A search over the biaxial strain in the (100) plane for the volume per atom of Ni2B (I4/mcm)

The aim of this search is to find the biaxial strain in the (100) plane at which the volume per atom of Ni2B (I4/mcm) reaches 8.610 Å³, within 0.020 Å³. The question is answered with PBE calculations in VASP. For this question, the available settings are -2, -1, 0, +1 and +2 %. Runs at any setting in between cannot be made.

The initial run is made at +2 % and gives 8.991 Å³.

So far the value is too high. Since stretching a crystal usually gives it more volume, the next setting should lie on the side that corrects this, and 0 % was chosen. It gave 8.794 Å³.

Drawing a straight line through the last two runs places the target near -1.9 %. The closest setting that can be used is -2 %, and there the result is 8.615 Å³.

This is within the tolerance, and the search ends here after three runs.